Target: a minimum direct gap of 1.991 eV (tolerance 0.020 eV) for MgZn3Se2S2 (P3m1), adjusted through the pressure. Method: PBE+D3(BJ), VASP 6.6.1. Within this data set, the setting takes the values 0, 2, 4 and 8 GPa only.

A first run was made at 8 GPa. It gives 2.167 eV.

A value that is too high at the very end of the range leaves only the settings on one side to be tried, and the search accordingly moved to 2 GPa, where the result was 1.889 eV.

Drawing a straight line through the last two points places the target at about 4.2 GPa. The run at 4 GPa, the nearest available setting, gives 1.992 eV.

This is within the tolerance, and the search ends after three runs.